### Tuning the lattice parameter a of GeSiC2 (C2/m) through the pressure

The aim is to find the pressure at which GeSiC2 (C2/m) has a lattice parameter a of 9.3506 Å, to within 0.0040 Å. The runs use PBE+D3 in CP2K 2026.2. The available settings are 0, 1.5, 3 and 6 GPa, and no others.

The first run, at 6 GPa, gives 9.2739 Å. So far the result is too low. We know that pressure usually shortens the lattice parameters. That points to 3 GPa, which gives 9.3112 Å. The last two runs, joined by a straight line, point to about -0.2 GPa. So the next run is at 0 GPa, the nearest setting available, and it gives 9.3509 Å. This meets the target, and we stop.